## Search over thickness of a film with (110) faces for a target ionisation energy of MgO (rock salt)

Calculations with SIESTA at the PBE level are used to find the thickness of a film with (110) faces at which MgO (rock salt) has an ionisation energy of 4.361 eV ± 0.004 eV. Before the property calculations, each structure was relaxed with PBEsol. No runs are provided outside the set 6, 8.9, 11.9 and 14.9 Å.

The first run, at 6 Å, gives 4.429 eV. Result of the first run, at an extreme setting: too high. Settings on one side are therefore excluded, and 8.9 Å is run next. It gives 4.359 eV. This is within the tolerance, and the search ends.